# Mean nearest-neighbour distance of Ti2NbN3 (Immm) as a function of strain along [100] under uniaxial stress

This search seeks the strain along [100] under uniaxial stress at which the mean nearest-neighbour distance of Ti2NbN3 (Immm) equals 2.1299 Å within 0.0005 Å, computed with PET-OMat-S in UPET 0.3.1. Calculations are available only at -1.5, -0.75, 0, +0.75 and +1.5 %.

A first calculation at 0 % yields 2.1248 Å. With the value too low, the next step follows from physics: stretching a crystal usually moves its atoms apart. Hence +1.5 %, giving 2.1314 Å. Since the results at 0 % and +1.5 % enclose the target, we calculate at +0.75 % and obtain 2.1287 Å. No setting meets the target of 2.1299 Å. It lies between the results for the neighbours +0.75 % and +1.5 %, both outside tolerance. +0.75 % comes closest, at 2.1287 Å, and a straight line between the two gives about +1.08 %.